In this example we had 9 crystals that contain silicon and wanted to find one with a minimum direct gap of 1.2 eV, within 0.3 eV. We calculated the minimum direct gap with PW91 in FLEUR, one candidate at a time. We did not relax the structures in this step. They had already been relaxed with PBE.

Before starting, we collected the known mean atomic mass of each candidate in a table.

```
candidate     structure  mean atomic mass (u)
Ti2Pt2SiGe          R3m                  97.8
K2SiF6            Fm-3m                  24.5
Si5Ge              P31m                  35.5
Si2Sn             I-4m2                  58.3
Cs2SiF6           Fm-3m                  45.3
RuSi        zinc blende                  64.6
SiSn3O8             R-3                  42.7
SiC2               P3m1                  17.4
SiC              P6_3mc                  20.0
```

Our choice was guided by earlier results for crystals that contain silicon. In those, a higher mean atomic mass had mostly come with a smaller minimum direct gap. The search started with Si2Sn. The calculation gave 0.3 eV. Too low. We moved to a crystal with a lower mean atomic mass and chose SiSn3O8, at 42.7 u. Its result was 1.1 eV. This crystal met the target of 1.2 eV within the tolerance, so we stopped.